Which pressure sets the change in volume per atom of Al2GaCu2 (P3m1) to a given value

For Al2GaCu2 (P3m1), I searched for the pressure that gives a change in volume per atom of -4.2 % within 0.3 %, using PBEsol in Quantum ESPRESSO 7.5. Only 2, 4, 6 and 8 GPa can be run, and nothing in between.

First run, at 8 GPa: -6.2 %.

Too low at the extreme setting means the remaining settings are all on one side. The next run uses 6 GPa and returns -4.8 %.

That step went the right way but not far enough, so next is 4 GPa: -3.4 %.

The target of -4.2 % falls between the results for 4 GPa and 6 GPa, which are adjacent settings, and both miss it by more than the tolerance. Best available: 6 GPa, giving -4.8 %. A straight line between the two reaches the target near 5.1 GPa.